Which biaxial strain in the (001) plane puts the density of Ti2W5 (Fmmm) at 15.287 g/cm³, allowing 0.020 g/cm³ either way? Runs with r2SCAN in VASP provide the answer. The calculations could be run only at -2.25, -1.5, -0.75 and 0 %.

The search begins at 0 %, which gives 15.029 g/cm³. The result is too low. Basic physics says that stretching a crystal usually lowers its density. This makes -0.75 % the sensible next setting. It returns 15.160 g/cm³.

Following a straight line through the last two points leads to about -1.48 %. The nearest setting on offer is -1.5 %, and it yields 15.294 g/cm³. It lies within the tolerance of the target. No further run is needed.